# Target Fermi velocity within a group of crystals of space group P-6m2

Search over 10 crystals of space group P-6m2 for a Fermi velocity of 3.08 ×10⁵ m/s, within 0.10 ×10⁵ m/s. Method: r2SCAN. Program: VASP 6.6.1. One candidate per run. Before these calculations, all structures had been relaxed with PBE. For every candidate, the mean atomic mass is already known. It is listed below.

```
candidate  mean atomic mass (u)
GaIr2Pb                  165.34
VMoN2                     43.73
CdPt2Sn                  155.32
Mn2CdSb                   86.01
Mn2PbSb                  109.71
GaIr2Bi                  165.79
LuGaGe                   105.77
TiMoGe2                   72.27
FeBC                      26.22
TiNbC2                    41.20
```

For crystals of space group P-6m2, mean atomic mass and Fermi velocity mostly rise together: a higher mean atomic mass, a higher Fermi velocity. This guides which candidate comes next.

1. The search starts with Mn2CdSb. The result is 3.49 ×10⁵ m/s.
2. Too high, so the search moves to a lower mean atomic mass. TiMoGe2 has 72.27 u and gives 3.92 ×10⁵ m/s.
3. The result for TiMoGe2 moved away from the target, against the rule of thumb. So the mean atomic mass is not all that counts. The search goes on. Result above target. Next candidate TiNbC2, whose mean atomic mass of 41.20 u is lower. It gives 3.13 ×10⁵ m/s.

This crystal meets the target. Done.